# Selecting from crystals that contain nitrogen by Young's modulus

We search 13 crystals that contain nitrogen for a Young's modulus of 212 GPa, within 20 GPa, calculating one candidate at a time with PET-OMAD-S in UPET 0.3.1.

The following table gives the formation energy of every candidate, as found in earlier calculations.

```
candidate    structure  formation energy (eV/atom)
VN             WC type                     -1.4139
Zn2Ge2N3Cl3         R3                     -0.3366
AlB5As3N3           Cm                     -0.1871
Al2Ga2PN3         Pmm2                     -0.7479
KN3               R-3m                     -0.2542
TiSn5N8          F-43m                     -0.1631
Zr2Hf2CN3         Imm2                     -1.7601
Hf6Al2CN          C2/m                     -0.8420
Y6AlGaN8          C2/m                     -1.5036
TaNb4CN4          Amm2                     -1.1569
GaIn4As4N        I-4m2                     -0.0833
Zr5HfCN5          P3m1                     -1.8275
Hf3WCN3           P4mm                     -1.2704
```

Earlier results for crystals that contain nitrogen show that those with a higher formation energy mostly have a lower Young's modulus, and we use this to guide the choice of the next candidate. Beginning with Hf3WCN3, we find a Young's modulus of 352 GPa. The result is too high, so we pick Hf6Al2CN, which has a higher formation energy of -0.8420 eV/atom. Its calculation gives 202 GPa. That is the answer: Hf6Al2CN, with a value of 202 GPa, meets the target of 212 GPa, found after two runs.